This section searches 9 crystals that contain antimony for an effective electron mass of 0.111 mₑ, within 0.020 mₑ. Each candidate is calculated in turn with HSE06 in VASP. A prior relaxation with r2SCAN provided the structures for these calculations. The table shows the minimum direct gap for each candidate. These values were obtained in earlier calculations.

\begin{tabular}{lr}
\hline
candidate & minimum direct gap (eV) \\
\hline
Ga4SbAs2P (P-42m) & 0.921 \\
Hf2InPt2Sb (I-42d) & 1.199 \\
Ga4BSb2As3 (R3m) & 0.424 \\
Al4SbAs2P (P-42m) & 1.242 \\
Cs2BiSbO4 (C2) & 3.313 \\
B5SbAs4 (R3m) & 2.475 \\
Al6SbAs3P2 (P3m1) & 1.193 \\
B3Sb2As (P3m1) & 1.772 \\
PtSbAs (P2\_13) & 0.820 \\
\hline
\end{tabular}

Within crystals that contain antimony, the effective electron mass is mostly larger where the minimum direct gap is larger. This rule from earlier results directs the search. The first run is for Al6SbAs3P2. It gives 0.388 mₑ. This result is too high. A crystal with a smaller minimum direct gap is therefore next. This is Ga4BSb2As3, with a minimum direct gap of 0.424 eV. It gives 0.075 mₑ. The last two results define a straight line. It reaches the target at a minimum direct gap of about 0.512 eV. PtSbAs is nearest among those left, at 0.820 eV, and it gives 0.102 mₑ. This is within the tolerance. This crystal is the one sought.